The question is which biaxial strain in the (10-10) plane gives Ti2AlC (P6_3/mmc) a mean nearest-neighbour distance of 2.3053 Å, within 0.0010 Å. Runs at several settings with r2SCAN in the unnamed code answer it. For reference, the available settings are 0, +1.5, +3 and +4.5 %, and no others.

Starting at 0 %, the calculation gives 2.2986 Å. A value that is too low calls for a change of setting, and stretching a crystal usually moves its atoms apart. The next choice is +3 %, with a result of 2.3132 Å. A linear estimate based on the two most recent runs points to about +1.4 %. Running at the nearest setting, +1.5 %, gives 2.3060 Å. The value is now close enough to 2.3053 Å, and the search ends after three runs.